Here is our question. Which of 14 crystals that contain ruthenium has a Grüneisen parameter of 2.516, within 0.040? We calculate the Grüneisen parameter for one candidate at a time, using PET-OMAD-S in UPET. The next table shows one known value per candidate. It is the bulk modulus, taken from earlier calculations.

| candidate | structure | bulk modulus (GPa) |
|---|---|---|
| RuSe2 | Pnnm | 133.7 |
| IrRu2 | CdI2 type | 334.7 |
| Al3NiRu2 | P-3m1 | 192.1 |
| TiNiRuSi2 | I-4m2 | 181.2 |
| CoRuSi2 | P4/mmm | 240.7 |
| Al2CoRu | P4/mmm | 192.2 |
| Al2Ru | Fddd | 165.3 |
| Ir3Ru | Cu3Au type | 373.1 |
| RhRu | P-3m1 | 308.8 |
| Al4Co3Ru | Im-3m | 186.2 |
| HfRu | CsCl type | 196.4 |
| AlRu | CsCl type | 204.7 |
| Ti4BeRu3 | Im-3m | 181.9 |
| Al3NiRhRu | P4mm | 182.3 |

For crystals that contain ruthenium, a higher bulk modulus mostly goes with a larger Grüneisen parameter. Earlier results show this. It helps us pick the next candidate.

Our first choice is IrRu2. For it we obtain 2.384. The value lies below the target. The next candidate should have a higher bulk modulus. Ir3Ru has 373.1 GPa, and it gives 2.544. So this crystal matches the target of 2.516. We can stop the search now.